Finding the thickness of a film with (110) faces that gives ZnPt (P4/mmm) a chosen density of states near the Fermi level

The question is which thickness of a film with (110) faces brings the density of states near the Fermi level of ZnPt (P4/mmm) to 0.359 states/eV per atom, within 0.006 states/eV per atom. Runs with PBE in VASP are used to find it. Each calculation must use one of the settings 6.1, 10.2, 14.2 and 18.3 Å. Settings outside this list are not available.

The first run, at 6.1 Å, gives 0.387 states/eV per atom. The first run was made at an extreme setting. Its result was too high. This left only the settings on one side as candidates. The next choice was 14.2 Å, which gave 0.302 states/eV per atom. The runs at 6.1 Å and 14.2 Å enclose the target. The intermediate setting 10.2 Å gives 0.356 states/eV per atom. This result lies within the tolerance, so the search ends here.